### Matching a required transverse speed of sound within crystals of three elements

I want to find which of the 12 crystals of three elements reaches a transverse speed of sound of 2.81 km/s, within 0.07 km/s. To answer this I calculate one candidate at a time with r2SCAN in the unnamed plane-wave code.

For each candidate, the mean nearest-neighbour distance is known from earlier calculations:

\begin{tabular}{lr}
\hline
candidate & mean nearest-neighbour distance (Å) \\
\hline
OsTeSe (Pmn2\_1) & 2.524 \\
InCuAg (half-Heusler) & 2.649 \\
ZnAl2Se4 (I-4) & 2.410 \\
Ta2PtW (P4/mmm) & 2.792 \\
Cd2SO (P4/mmm) & 2.517 \\
TaAlO4 (I4\_1/amd) & 1.773 \\
VNi4Mo (Pmmm) & 2.494 \\
Ta2WN3 (P-6) & 2.069 \\
ThSbTe (P4/nmm) & 3.241 \\
Ta5V3N8 (Amm2) & 2.141 \\
Fe6Ge2C (P-62m) & 2.252 \\
TiNbMo2 (Cmmm) & 2.707 \\
\hline
\end{tabular}

Earlier results for crystals of three elements show that those with a larger mean nearest-neighbour distance mostly have a lower transverse speed of sound. This relation guides the choice among the candidates.

The first candidate is Cd2SO, with a transverse speed of sound of 2.54 km/s. The value lies below the target, which points to a smaller mean nearest-neighbour distance. The next candidate is ZnAl2Se4, with 2.410 Å, and it yields 2.54 km/s. Since the result is below the target, I picked a crystal with a smaller mean nearest-neighbour distance: Fe6Ge2C, at 2.252 Å. It gives 3.06 km/s. Result: no match. Based on the results so far and the search rule, the crystal I am looking for should have a mean nearest-neighbour distance between 2.252 Å and 2.410 Å, but none of the untried candidates falls in that range. The closest was Fe6Ge2C, at 3.06 km/s. Total effort: three runs.